Our goal is a crystal with a density of 10.9 g/cm³, within 0.3 g/cm³, chosen from 12 crystals that contain rhodium. The calculations use LDA in SIESTA, and we run them for one candidate at a time. The following table gives the mean atomic mass of each candidate. These values are known before the search begins.

| candidate | structure | mean atomic mass (u) |
|---|---|---|
| PdRh2 | Immm | 104 |
| TaCoRhRu | Pmmm | 111 |
| CuRh2S4 | spinel | 57 |
| NiRh2S4 | spinel | 56 |
| NaRhO2 | R-3m | 39 |
| LiSc2Rh | Heusler | 50 |
| AlRh | CsCl type | 65 |
| ZnRh | CsCl type | 84 |
| AuRh | P4/mmm | 150 |
| AlCuRh2 | P4/mmm | 74 |
| NbCo2Rh | P4/mmm | 78 |
| LiGa2Rh | Heusler | 62 |

Among crystals that contain rhodium, a higher mean atomic mass mostly goes together with a higher density, as earlier results show. This gives us a useful hint for choosing the next candidate.

Our first choice is AlCuRh2, and the calculation gives 9.8 g/cm³. Too low. So the next pick has a higher mean atomic mass. ZnRh, with 84 u, gives 10.9 g/cm³. This lies close enough to 10.9 g/cm³, so the search ends with this crystal after two runs.